### Which share of Cu replaced by Zn brings AlCu (C2/m) to the wanted distance to the site's neighbours

To find the share of Cu replaced by Zn at which the distance to the site's neighbours of AlCu (C2/m) comes to 2.617 Å (within 0.001 Å), I did a series of r2SCAN calculations with VASP. Keep in mind that the calculations can only be done at 0, 6.67, 10 and 20 %.

The first run, at 6.67 %, gave 2.614 Å. The value was below the target, so I added a run at 10 % to see the direction. That gave 2.617 Å. Since that falls inside the tolerance, no further runs were needed. In total it took two runs.